The share of N replaced by P required for a prescribed density in MgZnSi2N4 (P2_1)

For MgZnSi2N4 (P2_1), I determine with PBE calculations in the unnamed code the share of N replaced by P at which the density comes to 3.133 g/cm³ within 0.050 g/cm³. Calculations were feasible at 0, 37.5, 62.5, 75 and 100 % and at no other setting.

A first calculation at 37.5 % results in 3.405 g/cm³. The value lies above the target. With only one point I cannot tell the direction, so I try 75 % next and obtain 3.002 g/cm³.

From a linear estimate based on the last two runs, I expect the target near 63 %. I run the closest available setting, 62.5 %, and obtain 3.134 g/cm³. This matches the target of 3.133 g/cm³ within the tolerance, so I stopped the search after three runs.